**Screening crystals that contain aluminium for formation energy**

Among 9 crystals that contain aluminium, one with a formation energy of −0.52 eV/atom within 0.02 eV/atom is sought. Candidates are calculated one after another using LDA in GPAW 26.7.0. Each candidate's volume per atom has been determined in earlier calculations. The values are as follows.

```
candidate,structure,volume per atom (Å³)
AlCuHg2Se4,I-4,24.043
Al4Ni2AgRh,P4/mmm,12.823
YAlIn2N4,P2/m,11.708
Al2CuPt,P-6m2,13.882
YScAlInN4,Pmm2,11.466
Ga3AlAs4,Cm,22.332
LaAl4,I4/mmm,20.295
AlIn2Sb3,I-4m2,31.434
AlGaSbAs,Pmm2,25.093
```

Earlier calculations on crystals that contain aluminium indicate that volume per atom and formation energy mostly rise together: a larger volume per atom usually accompanies a higher formation energy. The candidates are chosen accordingly. The initial calculation, for AlGaSbAs, yields −0.24 eV/atom. The value lies above the target. The search therefore moves to LaAl4, with a smaller volume per atom of 20.295 Å³, and obtains −0.35 eV/atom. A straight line through the last two results places the target at a volume per atom of about 12.880 Å³. Of the remaining candidates, Al4Ni2AgRh comes closest (12.823 Å³) and gives −0.58 eV/atom. Joining the two latest results by a straight line gives a volume per atom of roughly 14.772 Å³ for the target. Among those left, Al2CuPt (13.882 Å³) is nearest, and its result is −0.44 eV/atom. The search ended without a match. The results so far and the rule that guided the search place the wanted crystal at a volume per atom between 12.823 Å³ and 13.882 Å³, but none of the untried candidates lies in that range. The closest result was that of Al4Ni2AgRh, at −0.58 eV/atom.